Which share of S replaced by Te gives Li2S (antifluorite) a lattice parameter a of 6.101 Å, allowing 0.080 Å? The answer comes from calculations with PBEsol, run in VASP. Runs can only be done at 0, 25, 75 and 100 %. Nothing in between is available.

A first run at 0 % gives a value of 5.654 Å. Run 1 was at an end of the available range. The value was too low. The search continues on the one remaining side. Setting 25 % gives 5.863 Å. Joining the last two results by a straight line gives about 53 % for the target. At 75 %, the nearest setting, the result is 6.253 Å. The search ends without a setting inside the tolerance. 6.101 Å falls between the results for 25 % and 75 %. Closest: 75 %, with 6.253 Å. Interpolating linearly between the two gives roughly 56 %.